### Finding the pressure that gives MgSnN2 (P3m1) a chosen volume per atom

We asked at which pressure the volume per atom of MgSnN2 (P3m1) reaches 13.49 Å³, to within 0.08 Å³, and answered this with PET-OMAD-S calculations in UPET 0.3.1. Only the settings 0, 5, 10 and 20 GPa are accessible in these calculations.

We started at 0 GPa, which gives 14.04 Å³.

Our value is too high. We know that pressure lowers the volume per atom, so the next setting to try is 10 GPa, and it yields 13.07 Å³.

A straight line through the last two runs reaches the target at about 5.7 GPa. The nearest available setting is 5 GPa, which gives 13.52 Å³.

This is within the tolerance, so the search is complete.